The aim of this search is to find the biaxial strain in the (001) plane at which the mean nearest-neighbour distance of MnGa2FeF10 (C2/m) reaches 1.9094 Å, within 0.0008 Å. Each run is a PBE calculation in the unnamed plane-wave code. Only the settings -3, -1.5, 0, +1.5 and +3 % can be computed.

The first run, at 0 %, gives 1.9148 Å. The current result is too high. Since stretching a crystal usually moves its atoms apart, the next setting is chosen on the side that corrects this, which is -3 %. It gives 1.9053 Å. A straight line through the last two runs reaches the target at about -1.7 %. The nearest available setting is -1.5 %, which gives 1.9098 Å. That is close enough to the target of 1.9094 Å, and the search stops after three runs.

All of the runs from the steps above are collected here in the order they were carried out.

```
strain (%),mean nearest-neighbour distance (Å)
0,1.9148
-3,1.9053
-1.5,1.9098
```